This section determines the pressure that brings the lattice parameter c of CuScO2 (P-6m2) to 4.2036 Å, to within 0.0020 Å, using PBEsol as implemented in Quantum ESPRESSO 7.5. Calculations are available only at the settings 0, 2.5, 5 and 7.5 GPa.

The initial run is made at 0 GPa and gives 4.2286 Å. It is established that pressure usually shortens the lattice parameters. Since the value so far is too high, the search moved to 5 GPa, where the calculation gave 4.2110 Å. A linear estimate from the last two results places the target near 7.1 GPa. The closest setting that can be used is 7.5 GPa, and it yields 4.1988 Å. No available setting meets the tolerance. The settings 5 GPa and 7.5 GPa are neighbours, and the target of 4.2036 Å lies between their results, but neither result is close enough. The closer of the two is 7.5 GPa, with 4.1988 Å. A straight line between the two results reaches the target at about 6.5 GPa.